**Tuning the mean nearest-neighbour distance of Co5Pd (P-6m2) by changing the biaxial strain in the (11-20) plane**

Our goal was a mean nearest-neighbour distance of 2.476 Å, within 0.004 Å, for Co5Pd (P-6m2). The question was which biaxial strain in the (11-20) plane gave this, and we found out by calculation with MEAM in LAMMPS 22 Jul 2025. We restricted ourselves to -2.4, -1.2, 0, +1.2 and +2.4 %, because no calculations could be carried out at any other setting.

The first run, at 0 %, gave 2.501 Å. At this point the value was too high. We knew that stretching a crystal usually moves its atoms apart, so we chose -2.4 % as the next setting, on the side that this pointed to. It gave 2.454 Å. The last two runs defined a straight line, which met the target at about -1.3 %. We chose -1.2 % as the nearest setting, and it gave 2.477 Å. That result fell within the tolerance of the target, and we ended the search after three runs.